Selecting among crystals of space group Fm-3m that contain sulfur by density

Which of 11 crystals of space group Fm-3m that contain sulfur has a density of 0.939 g/cm³, within 0.100 g/cm³? To answer this, the candidates are calculated one at a time with PBE in VASP 6.6.1.

The table below lists the mean atomic mass of each candidate. These values are already known.

```json
[
  {"candidate": "AlGeS6", "mean atomic mass (u)": 36.50},
  {"candidate": "Li7S", "mean atomic mass (u)": 10.08},
  {"candidate": "BeS3", "mean atomic mass (u)": 26.30},
  {"candidate": "Y3Ge6S", "mean atomic mass (u)": 73.46},
  {"candidate": "LiPS3", "mean atomic mass (u)": 26.82},
  {"candidate": "NaS6", "mean atomic mass (u)": 30.76},
  {"candidate": "KS7", "mean atomic mass (u)": 32.94},
  {"candidate": "Be6S", "mean atomic mass (u)": 12.30},
  {"candidate": "SiTe2S6", "mean atomic mass (u)": 52.85},
  {"candidate": "Be3S", "mean atomic mass (u)": 14.77},
  {"candidate": "CdS3", "mean atomic mass (u)": 52.15}
]
```

Among crystals of space group Fm-3m that contain sulfur, the mean atomic mass and the density mostly rise together. So a higher mean atomic mass points to a higher density. This guides the next choice. The search starts with SiTe2S6. It gives 4.554 g/cm³. The result is too high. The next candidate is Li7S, with a lower mean atomic mass of 10.08 u. It gives 0.995 g/cm³. The value is close enough to 0.939 g/cm³. This crystal is therefore the answer.